The question here is at which biaxial strain in the (001) plane the strain normal to the plane of Mn2Fe3Ni5 (P2/m) reaches 2.0 %, to within 0.2 %. We answer it with MACE-MPA-0 calculations in MACE. The runs are restricted to -3, -1.5, +1.5 and +3 %. No other settings can be used.

The search begins with a run at +1.5 %, giving −1.0 %.

As a crystal that is stretched in a plane usually gets thinner across it, and the result so far is too low, −3 % is tried next. It yields 1.9 %.

That is within the tolerance, and the search is complete.